# Band gap of MnBr2 (R-3m) and the biaxial strain in the (001) plane required for a given value

The band gap of MnBr2 (R-3m) is to be brought to 4.226 eV, within 0.007 eV, by adjusting the biaxial strain in the (001) plane. Each run is an HSEsol calculation in the unnamed code. The crystal structures had previously been relaxed with r2SCAN+rVV10. The settings open to calculation are restricted to -0.8, 0, +0.8 and +1.6 %.

The first calculation, at 0 %, yields 4.273 eV.

With the value too high and only one run available, the direction is unknown, and a second run at -0.8 % returns 4.224 eV.

The result meets the target within the tolerance, and the search stops here, after two runs.